We search 10 crystals that contain tin for one with a volume per atom of 10.680 Å³ within 0.800 Å³, calculating volume per atom with PBEsol in VASP for one candidate at a time. Known values of mean atomic mass for all candidates are as follows.

```
candidate          mean atomic mass (u)
CuAg4AuSn4 (Pm)                     117
BaFe2SnO6 (R3)                       46
NiCu2Ag3Sn2 (R3m)                    93
Si6SnC7 (R3m)                        27
Ti3SnO8 (Cmmm)                       33
GeSn (Pmna)                          96
GeSn2 (I-4m2)                       103
BaCdSn2 (Amm2)                      122
Si5Sn3 (Cm)                          62
Ni5CuSn6 (P-3m1)                     89
```

The selection is guided by earlier results for crystals that contain tin: in these, mean atomic mass and volume per atom mostly increase together.

Initial candidate: Si5Sn3, with 24.944 Å³. This is above the target, so the next candidate has a lower mean atomic mass: Ti3SnO8, with a mean atomic mass of 33 u. It gives 10.824 Å³. With this result, the crystal matching the target of 10.680 Å³ is found.